**Search among crystals that contain platinum for a wanted density of states near the Fermi level**

The question was which of 12 crystals that contain platinum would give a density of states near the Fermi level of 0.31 states/eV per atom, with a tolerance of 0.03 states/eV per atom. Candidates were calculated one after the other with SOGGA in VASP 6.6.1. For each candidate, the volume per atom was available from previous calculations. These values are listed here.

```
candidate     structure  volume per atom (Å³)
ZrPt8            I4/mmm                  15.2
PtS           rock salt                  15.2
Pt3Ru3W2          P-6m2                  14.2
PtSn          NiAs type                  19.8
PtPb2          fluorite                  24.8
TaPt5              C2/m                  15.1
Cd2Pt      antifluorite                  21.0
Pt2WMo           P4/mmm                  14.9
PtRu             P4/nmm                  14.0
CuPt8            I4/mmm                  14.5
AgPt             P4/nmm                  15.5
LiPt8            I4/mmm                  14.4
```

The choice of the next candidate followed earlier results for crystals that contain platinum, in which a larger volume per atom was mostly accompanied by a lower density of states near the Fermi level. The search began with LiPt8. Its density of states near the Fermi level was calculated as 0.99 states/eV per atom. That was too high, so a crystal with a larger volume per atom came next: Cd2Pt, whose volume per atom was 21.0 Å³. It gave 0.31 states/eV per atom. With this result close enough to 0.31 states/eV per atom, the search among the crystals was complete.